To find the biaxial strain in the (001) plane for which the density of Ca2ZnN2 (I4/mmm) is 3.44 g/cm³ (within 0.01 g/cm³), I ran a series of PBE calculations in SIESTA. Only 0, +0.8, +1.6 and +2.4 % can be used as settings.

A first run at 0 % results in 3.54 g/cm³. At this point the result was too high. It is known that stretching a crystal usually lowers its density, so the next run used +1.6 % and gave 3.45 g/cm³. This is within the tolerance of the target, so I stopped the search here.